Calculations with PBEsol in SIESTA are used to answer one question: at which biaxial strain in the (100) plane does W3MoO12 (P4) reach a minimum direct gap of 0.64 eV, within 0.01 eV? The choice is restricted. Runs are possible at -3, -2, -1 and 0 %, and not at values in between.

Our first run is at 0 %. It yields 0.60 eV. The opening run, at one extreme of the settings, fell short of the target. Because of this, only settings on one side are left. We try -2 % next and obtain 0.67 eV. A linear estimate from the last two runs puts the target at about -1.1 %. The closest setting we can use is -1 %, and it gives 0.64 eV. We are now within the tolerance, and the search is complete.